## A target ionisation energy among films with (10-10) faces that contain tellurium

The aim is to find, among 10 films with (10-10) faces that contain tellurium, one with an ionisation energy of 5.63 eV, within a tolerance of 0.04 eV. The calculations use PBE in the unnamed plane-wave code and are done one candidate at a time. Earlier calculations give the band gap for every candidate, as shown in the following table.

| candidate | crystal structure | film | band gap (eV) |
|---|---|---|---|
| Zn3Cd3TeSe3S2(10-10) | P31m | 12.6 Å | 1.5 |
| Mg2TeS(10-10) | – | 7 Å, S at the surface | 1.4 |
| CdTe(10-10) | wurtzite | 16.1 Å | 1.1 |
| Mg2TeSe(10-10) | – | 7 Å, Se at the surface | 1.6 |
| SnPb2Te2Se(10-10) | P-3m1 | 11.8 Å | 0.4 |
| Cd6TeSe2S3(10-10) | P31m | 6.5 Å | 1.8 |
| MgTe(10-10) | – | 7 Å, Te at the surface | 1.5 |
| CdPbTe2(10-10) | R-3m | 6.5 Å | 0.6 |
| Mg6Te2SeS3(10-10) | P31m | 6.4 Å | 2.7 |
| HgTe(10-10) | P3_221 | 13.7 Å | 0.7 |

For films with (10-10) faces that contain tellurium, earlier results suggest that a larger band gap usually comes with a higher ionisation energy, and the search follows this.

Starting with Mg2TeS(10-10), we obtain 5.42 eV. Since the value falls short of the target, Cd6TeSe2S3(10-10) was taken next because of its larger band gap of 1.8 eV. The result is 5.79 eV. A linear estimate from the last two results points to a band gap of about 1.6 eV. The closest candidate left is Mg2TeSe(10-10), at 1.6 eV. It gives 5.62 eV. The search therefore ends with this crystal.